# A search for maximum atomic spin moment among crystals of space group P-4m2

Here we search 11 crystals of space group P-4m2 for a maximum atomic spin moment of 0.449 μB, to within 0.100 μB. Each candidate is calculated in turn with PBE, using Quantum ESPRESSO. For every candidate, earlier calculations provide the mean nearest-neighbour distance, listed below.

<table>
<tr><th>candidate</th><th>mean nearest-neighbour distance (Å)</th></tr>
<tr><td>Fe2Ni3Au3</td><td>2.6428</td></tr>
<tr><td>TiAlP2</td><td>2.4024</td></tr>
<tr><td>TiAlAs2</td><td>2.5028</td></tr>
<tr><td>FeNi3PdPt3</td><td>2.6014</td></tr>
<tr><td>TiNb3Co8</td><td>2.4968</td></tr>
<tr><td>Hf2CoNi3Si4</td><td>2.3863</td></tr>
<tr><td>MnCoNi3Pd3</td><td>2.5722</td></tr>
<tr><td>La2MnCoSi2</td><td>2.5838</td></tr>
<tr><td>Mn2CuAuAs2</td><td>2.5774</td></tr>
<tr><td>MnFe3CoNi3</td><td>2.4864</td></tr>
<tr><td>TiAlSb2</td><td>2.7153</td></tr>
</table>

Among crystals of space group P-4m2, a larger mean nearest-neighbour distance has mostly gone with a larger maximum atomic spin moment in earlier results. That is used here to pick candidates.

The first candidate is MnFe3CoNi3, with a maximum atomic spin moment of 2.790 μB.

That is too high, so a crystal with a smaller mean nearest-neighbour distance is next: Hf2CoNi3Si4, whose mean nearest-neighbour distance is 2.3863 Å. It gives 0.478 μB.

This crystal meets the target, so the search is done.